# Selecting a crystal from crystals of space group I4mm by its volume per atom

The task is to identify, among 13 crystals of space group I4mm, a crystal whose volume per atom equals 19.34 Å³ within 0.60 Å³. Calculations are performed with PBE in CP2K for one candidate at a time.

The candidates are listed below together with their mean atomic mass, which is known beforehand.

```
candidate   mean atomic mass (u)
In2Ni3Pd                      85
TaNbSe5                       96
CaZrCuO4                      37
Sr3TiSnO7                     45
AlBiTeO2                      79
ZrPtPb3O7                     85
HfTiCu2Ge2                    83
CaTi2PbO6                     44
LaRhPb3                      173
In2Ni3Ag                      86
MgTi2PbO6                     42
SrTi2PbO6                     49
ZrWO5                         51
```

For crystals of space group I4mm, earlier results indicate that a higher mean atomic mass mostly comes with a larger volume per atom, so the next candidate is picked accordingly.

The first candidate is CaZrCuO4, for which the volume per atom comes out as 12.01 Å³. Since the result lies below the target, we turn to a crystal with a higher mean atomic mass, namely AlBiTeO2 at 79 u. It gives 19.78 Å³. Since the value falls inside the tolerance, the search ends here with this crystal as the one sought.